**A set formation energy sought among crystals that contain zirconium**

Goal: among 13 crystals that contain zirconium, a crystal with a formation energy of -2.2236 eV/atom (within 0.0800 eV/atom). Each candidate was run singly with PBEsol in VASP. For each candidate the mean nearest-neighbour distance had been calculated before. The table gives these values.

\begin{tabular}{lr}
\hline
candidate & mean nearest-neighbour distance (Å) \\
\hline
Zr4Al2CN (P-3m1) & 2.44 \\
Zr2N2O (Pm) & 2.20 \\
La2ZrPbO6 (P4/mmm) & 2.26 \\
ZrAg (R-3m) & 2.96 \\
ZrCrAgS4 (P2\_1/m) & 2.47 \\
ZrGa (Pnma) & 2.65 \\
Zr2N2O (C2/m) & 2.13 \\
ZrCoSiGe (Pm) & 2.42 \\
Zr3VC4 (Pm-3m) & 2.28 \\
Ba2SrZr2Nb2O12 (R-3m) & 2.15 \\
Zr3CN (R3m) & 2.26 \\
ZrNiSi (Pnma) & 2.46 \\
ZrHf3N4 (C2/m) & 2.24 \\
\hline
\end{tabular}

Earlier results for crystals that contain zirconium showed that those with a larger mean nearest-neighbour distance mostly had a higher formation energy. This guided the choice of candidates. The search began with Ba2SrZr2Nb2O12. Result: -3.1707 eV/atom. Result too low. Moved to a larger mean nearest-neighbour distance with ZrCoSiGe (2.42 Å): -0.4528 eV/atom. Linear estimate from the last two results: target at a mean nearest-neighbour distance of about 2.24 Å. Closest remaining candidate was ZrHf3N4 (2.24 Å). Result: -1.9830 eV/atom. Fitting a straight line to the last two results pointed to a mean nearest-neighbour distance of about 2.21 Å. Next was Zr2N2O (Pm), with 2.20 Å, the nearest available. Result: -2.2098 eV/atom. The value fell within the tolerance, so the search ended with this crystal.